**Searching crystals that contain germanium for a given minimum direct gap**

Which of 10 crystals that contain germanium has a minimum direct gap of 2.24 eV, within 0.10 eV? The minimum direct gap was calculated for one candidate at a time with RPBE in GPAW. Before these calculations, all structures were relaxed with PBE.

The table below lists the mean atomic mass of each candidate, which is already known.

| candidate | structure | mean atomic mass (u) |
|---|---|---|
| SiGeN2O | P2_1 | 28.9 |
| Ge3N4 | P6_3/m | 39.1 |
| ZrGeO4 | Pmn2_1 | 38.0 |
| GeSn3O8 | I-42m | 46.4 |
| Cs2Ge2Br3Cl3 | P-4m2 | 75.7 |
| SiGe | R-3m | 50.4 |
| GeO2 | P3_221 | 34.9 |
| Si5GeSnC5 | R3 | 32.7 |
| HfSiGe2N4O2 | P1 | 44.0 |
| SiGeO4 | Cmmm | 27.5 |

The selection is guided by earlier results for crystals that contain germanium: in these, a higher mean atomic mass mostly goes with a smaller minimum direct gap. For SiGe, the first candidate, the calculated minimum direct gap is 0.90 eV. As the result falls short of the target, the search moves to a lower mean atomic mass. The next candidate, Si5GeSnC5 (32.7 u), yields 2.21 eV. This is the crystal that was looked for, and the search concludes after two runs.